The aim was to find which of 14 antimony-doped crystals had a substitution energy of 2.347 eV, within 0.200 eV. The substitution energy was calculated for one candidate at a time with PET-OMat-S in UPET. The table below lists the change in volume per atom of each candidate, taken from earlier calculations.

```
candidate,crystal structure,defect,change in volume (%)
Zn5HgSe3S3,P3m1,"Sb-doped, cell of 36 atoms",2.022
Ni3Sn2S2,R-3m,"Sb-doped, cell of 28 atoms",0.027
SiGe3O8,Cmmm,"Sb-doped, cell of 48 atoms",2.843
SnPb3TeSe3,Cm,"Sb-doped, cell of 32 atoms",-0.418
V2Si3C5,P3m1,"Sb-doped, cell of 40 atoms",2.296
BaSnO3,cubic perovskite,"Sb-doped, cell of 35 atoms",0.234
SiGe4Sn3,P3m1,"Sb-doped, cell of 32 atoms",2.238
AlAgSeS,R3m,"Sb-doped, +3% biaxial strain in the (0001) plane, cell of 28 atoms",1.182
SiPbC2,P-4m2,"Sb-doped, cell of 32 atoms",-0.792
Hf2Ti2NbN5,R3m,"Sb-doped, cell of 40 atoms",1.989
HfS2,I4_1/amd,"Sb-doped, cell of 24 atoms",1.511
Si7Ge,I-42m,"Sb-doped, cell of 32 atoms",1.779
La3CuGeSe7,P6_3,"Sb-doped, cell of 24 atoms",2.124
BeCd3S4,P-43m,"Sb-doped, cell of 32 atoms",2.715
```

The candidates were ordered using earlier results for antimony-doped crystals: in those, a larger change in volume per atom mostly meant a higher substitution energy.

1. The calculation for Sb-doped Si7Ge, taken first, gave 0.927 eV.
2. This was too low, so a crystal with a larger change in volume per atom came next: Sb-doped BeCd3S4, whose change in volume per atom was 2.715 %. It gave 2.667 eV.
3. From the last two results, a linear estimate placed the target near a change in volume per atom of 2.543 %. The candidate closest to this, Sb-doped V2Si3C5 with 2.296 %, gave 3.182 eV.
4. Against the rule of thumb, Sb-doped V2Si3C5 took the result further from the target. The change in volume per atom was clearly not the only factor, and the search continued. Being too high, the result pointed to a smaller change in volume per atom. Sb-doped Zn5HgSe3S3 (2.022 %) was calculated next and gave 1.865 eV.
5. Drawing a straight line through the last two results gave a change in volume per atom of about 2.122 %. Sb-doped La3CuGeSe7, at 2.124 %, was closest among those left and gave 2.358 eV.

This one fell within the tolerance and was taken as the result of the search for 2.347 eV.